The task is to identify, among 10 crystals that contain arsenic, one with a basal-plane phonon-limited electron mobility at 300 K of 648.30 cm²/(V s) within 100.00 cm²/(V s). Calculations with PBEsol in Quantum ESPRESSO are carried out for one candidate at a time. Mobilities combine HSE06 bands (VASP) with GGA electron–phonon couplings (Quantum ESPRESSO).

Earlier calculations provide the effective electron mass for every candidate, as set out in the following table.

| candidate | electron mass (mₑ) |
|---|---|
| B3SbAs2 (P3m1) | 0.30 |
| AlInAs2 (R3m) | 0.04 |
| AlInAs2 (P-4m2) | 0.05 |
| Al3AsP2 (P3m1) | 0.32 |
| BAs (wurtzite) | 0.31 |
| Al2AsP (P-4m2) | 0.29 |
| AlAs (wurtzite) | 0.30 |
| AlBAs2 (R3m) | 0.32 |
| B3AsN2 (I-4m2) | 0.26 |
| GaAlAs2 (R3m) | 0.06 |

For crystals that contain arsenic, a larger effective electron mass has mostly been accompanied by a lower basal-plane phonon-limited electron mobility at 300 K in earlier results. This relation is used to direct the search.

1. The first candidate is AlAs, whose basal-plane phonon-limited electron mobility at 300 K comes out as 182.49 cm²/(V s).
2. As the value is too low, the search moved to a smaller effective electron mass, taking Al2AsP (0.29 mₑ). The outcome was 534.19 cm²/(V s).
3. Since the value falls short of the target, the next candidate was chosen with a smaller effective electron mass. This is B3AsN2, at 0.26 mₑ, and the result was 700.70 cm²/(V s).

As this agrees with the target of 648.30 cm²/(V s), the crystal in question is the one sought, found after three runs.